Matching a desired maximum zone-centre phonon frequency without LO shift across crystals of space group Imm2

Which of 14 crystals of space group Imm2 has a maximum zone-centre phonon frequency without LO shift of 134.1 cm⁻¹, within 20.0 cm⁻¹? The maximum zone-centre phonon frequency without LO shift is determined for one candidate at a time with UPET using PET-MAD-S 1.6. Each candidate's mean atomic mass, known from the outset, is collected in the table that follows.

| candidate | mean atomic mass (u) |
|---|---|
| GaIn4Sb5 | 114 |
| GeSn4C | 93 |
| Al6InAs2N5 | 35 |
| BeCd2SeS2 | 63 |
| GeBi2Te2Se2 | 129 |
| Zn4CdTe4S | 92 |
| Al6InAs6P | 54 |
| Nb2RuWN3 | 73 |
| Zn2HgSeS2 | 79 |
| Ta2NbWO8 | 64 |
| Be4PbSe4S | 59 |
| SnPb2TeSe2 | 136 |
| AlIn2SbN2 | 68 |
| B3As2P | 36 |

Among crystals of space group Imm2, earlier results indicate that a higher mean atomic mass mostly goes together with a lower maximum zone-centre phonon frequency without LO shift, which served as a guide in selecting the next candidate.

The search starts with GeSn4C, for which the calculation gives 457.1 cm⁻¹.

The value lies above the target, which points to a candidate whose mean atomic mass is higher. For SnPb2TeSe2, with 136 u, the result is 120.5 cm⁻¹.

This value matches the target of 134.1 cm⁻¹ within the tolerance, so this crystal is the one sought.